### On the share of Lu replaced by Ti at which LuH2 (fluorite) attains a prescribed bulk modulus

Calculations with VASP, using PBEsol, are employed to determine the share of Lu replaced by Ti at which the bulk modulus of LuH2 (fluorite) equals 126.9 GPa to within 3.0 GPa. Calculations are, however, available only at 0, 25, 50 and 75 %, so the answer must be drawn from these settings alone.

We begin at 0 %, which gives 98.5 GPa. At the extreme setting tried first, the value came out too low. This leaves only the settings on one side of it, and of these 25 % is the next to be tried, yielding 107.9 GPa. On a linear estimate, the target should be met at approximately 76 %. The closest setting on offer is 75 %, and there the result is 133.5 GPa. With the target enclosed by the runs at 25 % and 75 %, the calculation is repeated at 50 %, which gives 119.1 GPa. Although the target of 126.9 GPa is bracketed by the results for 50 % and 75 %, two neighbouring settings, it is not matched within the tolerance by either. The best available is 75 %, at 133.5 GPa. A linear estimate places the target at about 64 %.